# Finding the right strain along [1-100] under uniaxial stress for a chosen effective hole mass in WMo3Te2Se6 (P3m1)

We look for the strain along [1-100] under uniaxial stress that gives WMo3Te2Se6 (P3m1) an effective hole mass of 1.336 mₑ, within 0.010 mₑ. Each run is a rev-vdW-DF2 calculation in VASP. Runs were possible at a fixed set of settings only. These were -2, -1, 0, +1 and +2 %.

The search begins at 0 %, with a result of 1.260 mₑ. The result is below the target. We need a second point to learn the direction. At +2 %, we get 1.125 mₑ. Fitting a straight line to the last two runs gives about −1.1 %. So the next run is at −1 %. It gives 1.335 mₑ. The value is within the tolerance. No further runs are needed.